Matching a target volume per atom within crystals that contain indium

13 crystals that contain indium are candidates. Target volume per atom: 25.38 Å³, within 0.50 Å³. Each is calculated in turn with PBEsol in ABINIT. Each candidate with its known mean atomic mass:

| candidate | structure | mean atomic mass (u) |
|---|---|---|
| InTe | rock salt | 121.2 |
| InN | wurtzite | 64.4 |
| GaIn3As3P | Pmm2 | 83.7 |
| GaIn2Sb2N | P3m1 | 92.8 |
| ScAlGaInO6 | Cm | 35.2 |
| GaInSb2N4 | P3m1 | 60.5 |
| InP | zinc blende | 72.9 |
| Ga3InN4 | Cm | 47.5 |
| InBiS3 | R3c | 84.0 |
| In2SbP | P4/mmm | 95.6 |
| Al3InAs2N2 | P-4m2 | 46.7 |
| GaInAsP | Pmm2 | 72.6 |
| Ti2In | I4/mmm | 70.2 |

The choice is guided by earlier results for crystals that contain indium: where the mean atomic mass is higher, the volume per atom is mostly larger. Beginning with GaIn3As3P, the result is 26.09 Å³. The result is too high, so InP follows, its mean atomic mass lower at 72.9 u. Result 25.41 Å³. This is the crystal sought, found after two runs.